The question addressed here is what pressure gives ZrHfN (Cmmm) a lattice parameter b of 7.51 Å, to within 0.01 Å. Each step is a calculation with MACE-MPA-0, carried out in MACE. The available settings are limited to 0, 4, 8 and 16 GPa.

At 0 GPa, the starting point, the result is 7.71 Å. The value so far is too high. Since pressure usually shortens the lattice parameters, the next run used 8 GPa, which gave 7.60 Å.

The last two runs, joined by a straight line, point to about 14.5 GPa. Taking the nearest available setting, 16 GPa, gives 7.51 Å. The value is accepted, being within the tolerance, and the search ends.